The aim of this part of the work was to locate the biaxial strain in the (001) plane for which the volume per atom of Ir2Si2Ge (I4/mmm) equals 16.372 Å³ within a tolerance of 0.020 Å³. The calculations were carried out with PET-OMat-S in UPET 0.3.1. Since runs are possible only at 0, +0.75, +1.5 and +2.25 %, the answer is restricted to these values.

We began at 0 %, where the calculation yields 16.251 Å³.
It is known that stretching a crystal usually gives it more volume. As the current result was too low, this pointed to +1.5 % as the next setting, and the run there gave 16.473 Å³.
A straight line through the last two results reaches the target at about +0.82 %. The nearest available setting is +0.75 %, which gives 16.370 Å³.
The result is thus within the tolerance, and the search concluded after three runs in total.